At which pressure does the lattice parameter a of Sr2TaBiO6 (Pmm2) reach 3.9447 Å, within 0.0020 Å? We answer this with LDA calculations in SIESTA 5.4.2. The settings you can choose from are 0, 2, 4 and 6 GPa, and nothing in between can be run.

The calculation at 2 GPa comes out at 3.9305 Å.

At this point the result is too low, and pressure usually shortens the lattice parameters. The search therefore continues with 0 GPa, which yields 3.9438 Å.

That is close enough to the target of 3.9447 Å, and we stop after two runs.